### Matching a target maximum zone-centre phonon frequency without LO shift within crystals that contain indium

Which of 12 crystals that contain indium has a maximum zone-centre phonon frequency without LO shift of 124.69 cm⁻¹, within 20.00 cm⁻¹? I calculate the maximum zone-centre phonon frequency without LO shift with PET-MAD-S 1.6 in UPET 0.3.1, one candidate at a time. I list below the known bulk modulus of the candidates, as obtained in earlier calculations.

```
candidate	bulk modulus (GPa)
GaInAg2O4 (P-3m1)	133.8
AlGa2In3P6 (P3m1)	72.3
Sr2InCdHg4 (R-3m)	39.1
AlGaIn2Sb4 (R3m)	45.1
GaInTlSb3 (Imm2)	43.3
AlInP2 (R3m)	71.4
AlGa3In2Sb6 (P3m1)	46.2
LaIn2Sn (P4/mmm)	42.3
GaIn4As5 (R3m)	56.5
InCuAg2Au (R3m)	89.2
GaIn4BN6 (Cm)	175.9
Al2GaIn3Sb3As3 (Cm)	51.4
```

I choose the next candidate using a trend seen earlier for crystals that contain indium: where the bulk modulus is higher, the maximum zone-centre phonon frequency without LO shift is mostly higher as well.

My first run is for InCuAg2Au, and the result is 189.69 cm⁻¹.

Above the target. A crystal with a lower bulk modulus comes next, AlGa2In3P6 with 72.3 GPa, giving 447.49 cm⁻¹.

The result for AlGa2In3P6 moved away from the target, against the rule of thumb, so the bulk modulus is not all that counts. I continue the search. As the result lies above the target, Sr2InCdHg4 is chosen next for its lower bulk modulus of 39.1 GPa. It yields 125.07 cm⁻¹.

With this crystal the search is complete after three runs.